Crystals of two elements: selection by volume per atom

Goal: among 11 crystals of two elements, find one with a volume per atom of 12.529 Å³, within 0.600 Å³. Volume per atom is calculated one candidate at a time with PET-OMat-S in UPET.

Candidates with their known mean atomic mass:

\begin{tabular}{lr}
\hline
candidate & mean atomic mass (u) \\
\hline
RuGe (P6\_3/mmc) & 86.8 \\
NiCu (WC type) & 61.1 \\
AlFe3 (Cu3Au type) & 48.6 \\
HfCo2 (cubic Laves) & 98.8 \\
BaSi2 (I4\_1/amd) & 64.5 \\
Ca2Sn (Pnma) & 66.3 \\
Fe2Ni (P-3m1) & 56.8 \\
Zr2Zn (I4/mmm) & 82.6 \\
NbP (WC type) & 61.9 \\
CrFe2 (P-3m1) & 54.6 \\
Hf6O (P-31c) & 155.3 \\
\hline
\end{tabular}

Earlier results for crystals of two elements show that a higher mean atomic mass mostly comes with a larger volume per atom. This guides the choice of candidate. BaSi2 is run first and gives 25.752 Å³. Result too high. Next candidate AlFe3, mean atomic mass 48.6 u, lower than before. Result 12.165 Å³. That matches the target of 12.529 Å³, so this crystal is the answer. Search closed after two runs.